Searching crystals of space group Cmmm for a chosen formation energy

Which of 13 crystals of space group Cmmm has a formation energy of -1.080 eV/atom, within 0.060 eV/atom? We calculate the formation energy for one candidate at a time with optB88-vdW in SIESTA. The table below shows the mean nearest-neighbour distance of each candidate, as found in earlier calculations.

<table>
<tr><th>candidate</th><th>mean nearest-neighbour distance (Å)</th></tr>
<tr><td>Zn2GeO4</td><td>1.925</td></tr>
<tr><td>TiMo</td><td>2.668</td></tr>
<tr><td>ZrHfNi4Si4</td><td>2.401</td></tr>
<tr><td>MnFe3</td><td>2.437</td></tr>
<tr><td>ScAl2InN4</td><td>2.186</td></tr>
<tr><td>Zn2SiO4</td><td>1.839</td></tr>
<tr><td>ZrTi2TaSi4</td><td>2.639</td></tr>
<tr><td>Al3InN4</td><td>2.095</td></tr>
<tr><td>Zn2PbO4</td><td>2.007</td></tr>
<tr><td>ZrNbNi4Si4</td><td>2.387</td></tr>
<tr><td>Zn2SnO4</td><td>1.987</td></tr>
<tr><td>KTa2AgS6</td><td>2.525</td></tr>
<tr><td>TiNbAl6</td><td>2.725</td></tr>
</table>

Earlier results on crystals of space group Cmmm show mean nearest-neighbour distance and formation energy rising together in most cases. So a larger mean nearest-neighbour distance points to a higher formation energy. First comes MnFe3, with a result of 0.038 eV/atom. Since the value is too high, the next candidate has a smaller mean nearest-neighbour distance. That is Zn2GeO4, with 1.925 Å. Its result is -1.618 eV/atom. Assuming a straight line through the last two results, the target lies at a mean nearest-neighbour distance of about 2.091 Å. We pick Al3InN4, whose mean nearest-neighbour distance of 2.095 Å is closest, and get -1.080 eV/atom. So this crystal is the one. The search took three runs.